### HgSe (zinc blende): setting the volume per atom by adjusting the biaxial strain in the (001) plane

The question was at which biaxial strain in the (001) plane the volume per atom of HgSe (zinc blende) reaches 29.69 Å³, to within 0.02 Å³. I've tried to answer it with r2SCAN calculations in VASP 6.6.1. The set-up only allows runs at 0, +1.5, +3 and +4.5 %, so I can't check any intermediate values.

The first run, at +3 %, gave 30.02 Å³. So far the value had come out too high. As stretching a crystal usually gives it more volume, the sensible next step was +1.5 %, and that run gave 29.87 Å³. A linear estimate from the last two points puts the target at roughly -0.3 %, so the next run was at 0 %, the closest available setting, giving 29.69 Å³. That falls within the tolerance, so no further runs were needed.